# Search over pressure for a target minimum direct gap in ZnO (rock salt)

The aim here is to find the pressure at which the minimum direct gap of ZnO (rock salt) reaches 3.135 eV within 0.030 eV, using r2SCAN calculations in Quantum ESPRESSO 7.5. The crystal structures used here had been relaxed beforehand with PBEsol. Runs are available at 0, 3, 6 and 12 GPa and at no other settings, which means the setting in question can only be one of these.

The first run, at 3 GPa, gives 3.012 eV. Being too low, this value calls for a second run to settle the direction, made at 12 GPa and giving 3.390 eV.

A straight line through the last two runs reaches the target at about 5.9 GPa, so the nearest available setting, 6 GPa, is taken next and gives 3.144 eV. This lies within the tolerance, so the search ends here after three runs.